Sb4Te3Se3 (P2/m): density against share of Te replaced by S

At which share of Te replaced by S does the density of Sb4Te3Se3 (P2/m) come to 6.4 g/cm³? The answer is found by calculations with LDA in CP2K 2026.2. A deviation of up to 0.1 g/cm³ is accepted. Only the settings 0, 33.3, 66.7 and 100 % are available for runs.

The search starts at 33.3 %. The result is 6.2 g/cm³. The result lies below the target. The direction of change is not yet known. The next run, at 0 %, gives 6.4 g/cm³. This value lies within the tolerance. The search is complete after two runs.